This section determines, by SevenNet-l3i5 calculations in SevenNet 0.13.0, the share of Sn replaced by Hf that brings the volume per atom of SiGeSn2O8 (I-4) to 10.44 Å³ within 0.01 Å³. Calculations are available only at the following settings: 0, 25, 50, 75 and 100 %.

Starting at 100 %, the result is 10.22 Å³. An extreme setting was used first and gave a value below the target. The search is thus confined to the settings on the opposite side, of which 50 % is taken next. It yields 10.36 Å³. From the last two runs a linear estimate gives about 21 %, so the next run is at 25 %, the nearest setting to it. It returns 10.42 Å³. The previous step did not go far enough, so the setting is moved on in the same direction, to 0 %. This gives 10.47 Å³. Between the neighbouring settings 0 % and 25 % the result passes 10.44 Å³, yet both results lie outside the tolerance. The best available setting is 25 %, giving 10.42 Å³. A linear estimate puts the target at roughly 15 %.